Calculations with PET-OMat-S in UPET are used to find the biaxial strain in the (11-20) plane at which the density of ScInCu2O4 (P-3m1) comes to 5.321 g/cm³, within 0.009 g/cm³. The available runs cover -0.75, 0, +0.75 and +1.5 % and nothing in between.

At +1.5 %, the first calculation yields 5.253 g/cm³. It is known that stretching a crystal usually lowers its density. With the current value too low, the search moves to +0.75 % and obtains 5.297 g/cm³. A linear estimate from the last two results points to about +0.34 %. We run the nearest available setting, 0 %, and get 5.341 g/cm³. The result for 0 % and the result for +0.75 % lie on either side of 5.321 g/cm³, and these two settings are neighbours, so nothing in between is available. Neither value is within the tolerance. The closest is 5.341 g/cm³, obtained with 0 %, and a straight line between the two results reaches the target at about +0.34 %.